For SiC (P-6m2), we vary the strain along [1-100] under uniaxial stress until the minimum direct gap matches 2.736 eV to within 0.007 eV, calculated with HSE06 in PySCF 2.15.1. These calculations start from structures relaxed with r2SCAN+rVV10. Only the settings -2, -1, 0, +1 and +2 % are admissible for the calculations.

Starting from -1 %, the calculation gives 2.771 eV. This is too high, and one run does not show which direction lowers it. A second run at +1 % gives 2.690 eV. A straight line through the last two runs reaches the target at about -0.1 %. The nearest available setting, 0 %, gives 2.733 eV. This lies within the tolerance, and the search ends after three runs.